Targeting a prescribed in-plane stress of Ga2PN (Pm) via the biaxial strain in the (100) plane

Objective: the biaxial strain in the (100) plane at which Ga2PN (Pm) has an in-plane stress of -4.78 GPa, to within 0.50 GPa. Method: PBEsol as implemented in VASP 6.6.1. Calculations are available only at the following settings: -2, -1, +1 and +2 %.

The first run, at +1 %, gives 2.38 GPa.

It is known that more stretching needs more tensile stress. As the value so far is too high, the search moves to -1 %, which gives -2.23 GPa.

The linear estimate is -2.1 %. The nearest setting, -2 %, is calculated next and gives -4.76 GPa.

This lies within the tolerance, and the search ends.